### Which of the crystals of three elements reaches a wanted formation energy

The question is which of 13 crystals of three elements reaches a formation energy of -1.076 eV/atom, within 0.070 eV/atom. I compute the candidates one by one with PBE+D3(BJ) in GPAW 26.7.0. The mean atomic mass of each candidate is already known and is listed below.

| candidate | mean atomic mass (u) |
|---|---|
| TaSnS4 (P2/m) | 71.32 |
| VSbSe4 (P2/m) | 81.43 |
| GePbAs2 (Cm) | 107.42 |
| HfPtSe4 (P2/m) | 114.91 |
| WMoSe4 (P-6m2) | 99.28 |
| CeSO (P3m1) | 62.73 |
| CrTeO6 (Pm) | 34.45 |
| Rb5PF2 (P4/mmm) | 62.04 |
| NbNiS4 (P-6m2) | 46.64 |
| WSeC (Pmn2_1) | 91.61 |
| In4SeS3 (P-3m1) | 79.30 |
| HgPbF6 (P4/mmm) | 65.22 |
| HfSnS4 (P-3m1) | 70.91 |

For crystals of three elements, a higher mean atomic mass has mostly gone with a higher formation energy in earlier results, and this guided my choice.

1. For In4SeS3, the first candidate, I get -0.573 eV/atom.
2. The result is too high. I move to a lower mean atomic mass and try HgPbF6 (65.22 u), which gives -1.647 eV/atom.
3. Drawing a straight line through the last two results, I expect the target at a mean atomic mass of about 72.71 u. TaSnS4, with 71.32 u, is nearest and gives -0.807 eV/atom.
4. A linear estimate from the last two results points to a mean atomic mass near 69.37 u. The closest remaining candidate is HfSnS4, at 70.91 u, which gives -1.128 eV/atom.

After four runs, HfSnS4 reaches the target with -1.128 eV/atom.